Among 10 crystals that contain aluminium, we look for one whose effective hole mass is 0.202 mₑ, give or take 0.020 mₑ, using rSCAN in GPAW to calculate one candidate after another. The structures themselves come from an earlier relaxation with PBE. The following table lists the minimum direct gap of the candidates, known from earlier calculations.

```
candidate,minimum direct gap (eV)
Al2SbAs (P-4m2),1.0
Al5InP6 (Cm),2.3
Al5BP6 (Cm),1.5
AlCuS2 (I-42d),2.1
Al2InBN4 (Pm),2.4
Al4GaAs2P3 (Imm2),1.8
AlIn2As2P (Cm),0.9
Al4AsP3 (P-43m),1.6
AlGaSbP (Pmm2),0.7
AlGaCu2Se4 (I-4),0.8
```

Earlier results for crystals that contain aluminium show that those with a larger minimum direct gap mostly have a larger effective hole mass. This guides the choice of the next candidate.

For AlIn2As2P, the first candidate, the result is 0.147 mₑ. That is too low, so the next candidate should have a larger minimum direct gap: Al2SbAs, at 1.0 eV. It gives 0.209 mₑ. This is the crystal the search was looking for, found after two runs.